One candidate at a time, vdW-DF runs in SIESTA look for a crystal among 8 films that contain arsenic with an electron affinity of 3.965 eV, within 0.020 eV. All crystal structures had been relaxed with another method, PBE, before these runs.

The band gap of every candidate is known from earlier calculations and listed below.

\begin{tabular}{lrrr}
\hline
candidate & crystal structure & film & band gap (eV) \\
\hline
Li3As(110) & Fm-3m & 6.5 Å & 0.75 \\
AlGa4As5(010) & Cm & 4.1 Å & 1.75 \\
Ga2In3As4P(11-20) & R3m & 4.2 Å & 1.68 \\
Al3Ga2As5(100) & – & 8 Å, As at the surface & 1.35 \\
Al6Ga4As5P5(100) & – & 8 Å, P at the surface & 1.42 \\
Al6Ga4Sb5As5(100) & – & 8 Å, Sb at the surface & 0.76 \\
Al5As2N3(100) & I-4m2 & 3.5 Å & 0.38 \\
PbSbAsO6(11-20) & P312 & 5.2 Å & 2.72 \\
\hline
\end{tabular}

Since a larger band gap has mostly meant a larger electron affinity for films that contain arsenic in earlier results, the next candidate is picked by its band gap.

1. Starting with Li3As(110), the calculated electron affinity is 3.253 eV.
2. To go up, the next choice is PbSbAsO6(11-20), whose band gap of 2.72 eV is larger. It gives 3.972 eV.

This is the crystal that was wanted, and the search ends.